The question is which of 13 films that contain tin has a surface energy equal to 0.933 J/m² to within 0.050 J/m². Candidates are calculated one after another with MACE-MPA-0, using MACE.

Values of mean nearest-neighbour distance for all candidates are available from earlier calculations and are given in the table.

| candidate | crystal structure | film | mean nearest-neighbour distance (Å) |
|---|---|---|---|
| LaAu2Sn(110) | Heusler | 10.3 Å | 3.03 |
| Ni3Sn4(110) | C2/m | 7.8 Å | 2.58 |
| Ni3Au2Sn2(001) | C2/m | 15.1 Å | 2.56 |
| SnPbTeS(11-20) | R3m | 4.4 Å | 2.75 |
| SnPbTe2(010) | C2/m | 6.9 Å | 3.09 |
| Sn3Te2Se(11-20) | P-3m1 | 8.7 Å | 2.90 |
| ZnSn2O5(001) | Cmcm | 15.6 Å | 2.02 |
| MgSnAs2(11-20) | R3m | 8.6 Å | 2.61 |
| Li2SnN2(11-20) | P-3m1 | 4.9 Å | 2.08 |
| Cd2Ni3Sn2(001) | C2/m | 9.8 Å | 2.57 |
| PtSn(11-20) | NiAs type | 6.2 Å | 2.71 |
| Ge2SnTeSe2(11-20) | P3m1 | 8.3 Å | 2.68 |
| SnSiO4(100) | I-4 | 13.1 Å | 1.70 |

Selection rule, valid for films that contain tin: a larger mean nearest-neighbour distance mostly indicates a lower surface energy, according to earlier results. Candidate 1: MgSnAs2(11-20). Calculated surface energy: 0.428 J/m². Since the value falls short of the target, the search moves to a smaller mean nearest-neighbour distance. Li2SnN2(11-20), at 2.08 Å, gives 1.374 J/m². Above target. Selecting a larger mean nearest-neighbour distance: Cd2Ni3Sn2(001), mean nearest-neighbour distance 2.57 Å, result 0.792 J/m². Joining the last two results by a straight line gives a mean nearest-neighbour distance of about 2.45 Å for the target. The closest candidate left is Ni3Au2Sn2(001), at 2.56 Å, which yields 0.959 J/m². The search is complete: the crystal sought has been identified after four runs.